## Screening films that contain nitrogen for a target ionisation energy

Aim: among 16 films that contain nitrogen, find one with an ionisation energy of 6.968 eV, within 0.100 eV. Candidates are calculated one by one with HSE06 in the unnamed code.

Candidates and their mean nearest-neighbour distance from prior calculations:

| candidate | crystal structure | film | mean nearest-neighbour distance (Å) |
|---|---|---|---|
| Ba3ZnN2O(110) | P4/mmm | 14.4 Å | 2.27 |
| Mg2SbN3(110) | Cmc2_1 | 10.2 Å | 1.97 |
| GeN2(001) | Pa-3 | 7.0 Å | 1.61 |
| Ba2ZnAsN(010) | P2_1/m | 8.3 Å | 2.24 |
| CdCN2(11-20) | R-3m | 12.3 Å | 1.49 |
| CdGeN2(010) | Pna2_1 | 13.7 Å | 1.92 |
| MgCN2(11-20) | P6_3/mmc | 4.9 Å | 1.43 |
| MgZn2N2(10-11) | P-3m1 | 12.8 Å | 2.06 |
| Ca2PN3(001) | Cmce | 16.8 Å | 1.88 |
| Mg3N2(10-10) | P6_3/mmc | 12.0 Å | 2.04 |
| TaZn2N3(100) | Cmc2_1 | 9.7 Å | 1.93 |
| ZrZnN2(11-20) | P3m1 | 6.5 Å | 1.95 |
| La2SeNF(110) | C2/m | 11.4 Å | 2.45 |
| ZnAlNO(100) | Pca2_1 | 5.5 Å | 1.78 |
| ZnCN2(110) | I-42d | 9.3 Å | 1.39 |
| CdSiN2(010) | Pna2_1 | 16.7 Å | 1.85 |

The choice of candidate relies on earlier results for films that contain nitrogen, in which a larger mean nearest-neighbour distance mostly came with a lower ionisation energy.

1. First candidate: CdSiN2(010), with an ionisation energy of 6.196 eV.
2. A smaller mean nearest-neighbour distance should raise the result. Candidate GeN2(001) (1.61 Å) gives 5.470 eV.
3. Contrary to the expected trend, GeN2(001) ends up further from the target. The mean nearest-neighbour distance does not account for everything. Since the value is below the target, ZnCN2(110) follows, with its smaller mean nearest-neighbour distance of 1.39 Å. It gives 6.945 eV.

That matches the target within tolerance. The search ends with this crystal.